### Target lattice parameter c of LuSc2AlO6 (P-6m2) via control of pressure

This search determines the pressure that brings the lattice parameter c of LuSc2AlO6 (P-6m2) to 11.8162 Å, within 0.0070 Å. Calculations use LAK and are performed in VASP. Runs are available only at the following settings: 0, 1.5, 3 and 6 GPa.

Run 1, at 0 GPa: 11.8618 Å. The current result is too high. It is known that pressure usually shortens the lattice parameters. Accordingly, 3 GPa is chosen next. Result: 11.7843 Å. The last two results, joined by a straight line, put the target near 1.8 GPa. The run is made at 1.5 GPa, the closest available setting, and gives 11.8211 Å. This value lies within the tolerance around the target of 11.8162 Å, so the search stops here.